### Biaxial strain in the (0001) plane as a means of setting the density of MoSeS (R3m)

For MoSeS (R3m), we seek the biaxial strain in the (0001) plane that brings the density to 6.14 g/cm³, allowing a deviation of 0.01 g/cm³. The values come from VASP calculations with r2SCAN+D3(BJ). Calculations are available at -1.5, -0.75, 0, +0.75 and +1.5 % and at no other settings.

Starting at 0 % gives a value of 6.01 g/cm³. So far the result is too low. It is known that stretching a crystal usually lowers its density, and this points the search toward -0.75 %. The value there is 6.07 g/cm³. Fitting a straight line to the last two runs gives an estimate of about -1.62 % for the target. With -1.5 % as the nearest available setting, the result is 6.14 g/cm³. That is close enough to the target of 6.14 g/cm³, so no further run is needed.

All runs described above are collected in the following table, in the order in which they were carried out.

```
strain (%)  density (g/cm³)
0                      6.01
-0.75                  6.07
-1.5                   6.14
```